The aim is the pressure giving NbO2 (rutile) a volume per atom of 11.52 Å³, within 0.02 Å³, found by r2SCAN calculations in VASP. Results are available solely for 0, 3, 6, 9 and 12 GPa.

The search starts at 0 GPa, with 11.77 Å³. With the current value too high, the search moves to 3 GPa, because pressure lowers the volume per atom. This setting gives 11.64 Å³. A linear estimate places the target at about 5.8 GPa. The run at the nearest setting, 6 GPa, yields 11.51 Å³. This is within the tolerance of the target, and the search ends.

All runs are summarized below in the order in which they were carried out.

| pressure (GPa) | volume per atom (Å³) |
|---|---|
| 0 | 11.77 |
| 3 | 11.64 |
| 6 | 11.51 |